We seek the biaxial strain in the (0001) plane at which SnC (P6_3mc) has a band gap of 0.216 eV, within 0.020 eV. The calculations use PBE in ABINIT 10.8.3. We can run the calculation at 0, +1.2, +2.4 and +3.6 %, and at no other setting.

At 0 %, the first run yields 0.676 eV. An extreme setting was tried first. The value there is too high. Only one direction is left open. Setting +1.2 % is run next. It yields 0.560 eV.

The direction was right, the step too short. We go on to +3.6 %. The value is 0.227 eV. This is close enough. The search is complete after three runs.

The next table gives each run from this solution in sequence.

```
strain (%)	band gap (eV)
0	0.676
1.2	0.560
3.6	0.227
```